Which of the crystals of three elements has the wanted density of states near the Fermi level

The aim was to find, among 8 crystals of three elements, one whose density of states near the Fermi level is 0.34 states/eV per atom to within 0.03 states/eV per atom, calculating candidates one after another with WC+SOC in FLEUR. The crystal structures had been relaxed beforehand with r2SCAN.

The mean atomic mass, already known for every candidate, is listed below.

| candidate | structure | mean atomic mass (u) |
|---|---|---|
| TiAl2Ru3 | P4/mmm | 67.5 |
| PdRhO2 | R-3m | 60.3 |
| TiNb2Ru3 | P4/mmm | 89.5 |
| CaCuSb | P6_3/mmc | 75.1 |
| La3InN | Pm-3m | 109.1 |
| MgAg2Pb | P6_3/mmc | 111.8 |
| TiTa2Ru3 | P4/mmm | 118.8 |
| MgCuSb | P6_3/mmc | 69.9 |

Earlier results for crystals of three elements show that those with a higher mean atomic mass mostly have a higher density of states near the Fermi level, which guides the choice among these candidates.

The first candidate is MgCuSb, whose density of states near the Fermi level comes out as 0.16 states/eV per atom. The result is under the target, so the next choice was CaCuSb, with its higher mean atomic mass of 75.1 u. It gives 0.19 states/eV per atom. The value is below the target, and the next candidate therefore has a higher mean atomic mass. For TiNb2Ru3, with 89.5 u, the result is 0.97 states/eV per atom. Taken together, the results so far and the rule guiding the search place the wanted crystal at a mean atomic mass between 75.1 u and 89.5 u, but none of the remaining untried candidates falls in that range. The closest result was that of CaCuSb, at 0.19 states/eV per atom, so the search ends here after three runs without a match.